At which pressure does the volume per atom of Ti3SnPb2O9 (P4/mmm) reach 11.916 Å³, within 0.020 Å³? I answer this question with r2SCAN calculations in VASP. For this question, I am limited to 0, 2, 4 and 6 GPa.

At 6 GPa the calculation gives 11.817 Å³. My result is too low at this point. Since pressure lowers the volume per atom, the next setting should be 2 GPa. It gives 12.045 Å³.

From the last two runs, a straight line suggests about 4.3 GPa. I take 4 GPa, the nearest available setting, which gives 11.928 Å³. That meets the tolerance, and the search is complete.